Pressure needed to reach a target density for GePbO2 (Cm)

At which pressure does the density of GePbO2 (Cm) reach 8.743 g/cm³, within 0.070 g/cm³? Calculations with rev-vdW-DF2 in VASP answer this. At settings other than 0, 2, 4 and 8 GPa, no runs can be done.

Starting at 0 GPa yields 7.381 g/cm³. Next is 2 GPa, chosen because pressure raises the density and the value so far is too low. It gives 7.866 g/cm³. Drawing a straight line through the last two points puts the target near 5.6 GPa, so 4 GPa comes next and gives 8.214 g/cm³. A straight line through the last two runs reaches the target at about 7.0 GPa. The nearest available setting, 8 GPa, gives 8.733 g/cm³. The target of 8.743 g/cm³ is met within the tolerance, and the search is complete after four runs.